**Search among crystals of space group I-42d that contain oxygen by minimum direct gap**

Calculations with HSE06@PBE in GPAW 26.7.0 are made, candidate by candidate, to find which of 9 crystals of space group I-42d that contain oxygen reaches a minimum direct gap of 3.257 eV within 0.200 eV. The crystal structures had been relaxed beforehand with PBE. Known values of mean atomic mass for all candidates are given in the following table.

| candidate | mean atomic mass (u) |
|---|---|
| MgZnO2 | 30.42 |
| SnO2 | 50.24 |
| Mg2SiO4 | 20.10 |
| SiO2 | 20.03 |
| RbPH2O4 | 22.81 |
| LiBO2 | 12.44 |
| Zn2SiO4 | 31.83 |
| AgBO2 | 37.67 |
| Cd2SiO4 | 45.27 |

Earlier results for crystals of space group I-42d that contain oxygen show that those with a higher mean atomic mass mostly have a smaller minimum direct gap. For crystals of space group I-42d that contain oxygen, this is used to guide the choice.

Calculation of the first candidate, MgZnO2, yields 3.655 eV. A higher mean atomic mass is sought because the last value is too high. The candidate Zn2SiO4 (31.83 u) is taken and gives 4.523 eV. The result for Zn2SiO4 moved away from the target, against the rule of thumb, so the mean atomic mass is not all that counts. The search is continued. As the last value lies above the target, AgBO2, with a higher mean atomic mass of 37.67 u, follows. It yields 3.195 eV. The target of 3.257 eV is met, so this is the crystal that was looked for.